The task is to find, among 12 crystals that contain phosphorus, one with a maximum zone-centre phonon frequency without LO shift within 30.00 cm⁻¹ of 533.45 cm⁻¹. Each candidate requires a separate LDA calculation in SIESTA. For each candidate, the volume per atom is available from earlier calculations. The values are these:

```
candidate,volume per atom (Å³)
Al2GaInP4 (P3m1),21.276
GaBPN (P3m1),11.563
AuBiPI (R3m),26.536
InP (zinc blende),25.110
CdGeP2 (I-42d),21.750
B2PN (R3m),8.600
GaP (wurtzite),19.891
PdP2 (C2/c),16.141
MgHg2AsP (P3m1),20.653
RuP2 (Pnnm),14.148
AlB2PN2 (Cm),11.956
AlInAsP (Pmm2),23.658
```

The choice is guided by earlier results for crystals that contain phosphorus, in which a larger volume per atom was mostly accompanied by a lower maximum zone-centre phonon frequency without LO shift.

Calculation begins with AlInAsP, which gives 412.62 cm⁻¹. The result falls short of the target. The next candidate has a smaller volume per atom: CdGeP2 (21.750 Å³), giving 385.53 cm⁻¹. The result for CdGeP2 does not follow the rule of thumb and moves away from the target. The volume per atom alone does not govern the outcome. The search continues. Since the value lies below the target, GaP is chosen for its smaller volume per atom of 19.891 Å³. It yields 375.76 cm⁻¹. For GaP the value departs from the target against the expected trend. Factors other than the volume per atom evidently contribute, and the search proceeds. Since the value lies below the target, RuP2 is chosen for its smaller volume per atom of 14.148 Å³. It yields 517.95 cm⁻¹. This is the crystal sought. The search is complete after four runs.